**Tuning the volume per atom of Al10CoMo (R-3) by biaxial strain in the (0001) plane**

For Al10CoMo (R-3) we search for the biaxial strain in the (0001) plane that gives a volume per atom of 14.624 Å³ within 0.020 Å³. Each run is an LDA calculation in CP2K. Only 0, +0.8, +1.6 and +2.4 % are available as settings for a run.

At 0 % the result is 14.297 Å³. Our last value was too low, and since stretching a crystal usually gives it more volume, we know where to look next. The run at +0.8 % gives 14.454 Å³.

A straight line through the last two runs reaches the target at about +1.67 %. The nearest setting we can use is +1.6 %, and it gives 14.612 Å³. That is close enough to 14.624 Å³ to count, so the search ends after three runs.